For AlN (wurtzite), the band gap is to be brought to 4.02 eV, within 0.02 eV, by choosing the biaxial strain in the plane normal to [001]. Calculations with PBE in the unnamed code at different settings settle the question. Calculations are available only at -3, -2.4, -1.8, -1.2, -0.6 and 0 %, so the answer has to be chosen from among these settings.

The first run, at -2.4 %, gives 4.39 eV.

This is too high, and with a single run it is not clear which way to go, so a second run is made at -3 %. It gives 4.41 eV.

The value moved away from the target. A run on the other side, at -1.8 %, gives 4.36 eV.

Since the last step helped without reaching the target, we continue in the same direction to -1.2 %. The result is 4.27 eV.

On a straight line through the last two points, the target lies at about +0.47 %. The closest setting we can use is 0 %, and there the result is 4.03 eV.

This meets the target of 4.02 eV within the tolerance, which ends the search.